Selection among crystals with the rock-salt structure by lattice parameter a

The question is which of 9 crystals with the rock-salt structure has a lattice parameter a of 5.1580 Å, within 0.0600 Å. The lattice parameter a is calculated for one candidate at a time with RPBE in VASP. The table below gives the known mean atomic mass of every candidate.

| candidate | mean atomic mass (u) |
|---|---|
| PbS | 119.6 |
| TaB | 95.9 |
| ZrN | 52.6 |
| CrN | 33.0 |
| PbTe | 167.4 |
| LaN | 76.5 |
| ScBi | 127.0 |
| InN | 64.4 |
| TaSi | 104.5 |

For crystals with the rock-salt structure, previous calculations indicate that the lattice parameter a is mostly larger where the mean atomic mass is higher. The candidates are selected on this basis.

For TaB, the first candidate, the calculation gives 4.6217 Å. Since the value is too low, the search moves to a higher mean atomic mass and takes ScBi (127.0 u), which yields 6.1011 Å. A linear estimate from the last two results puts the target near a mean atomic mass of 107.2 u. The closest remaining candidate is TaSi, with 104.5 u, which yields 5.1777 Å. This is the crystal that was looked for, and the search stops here.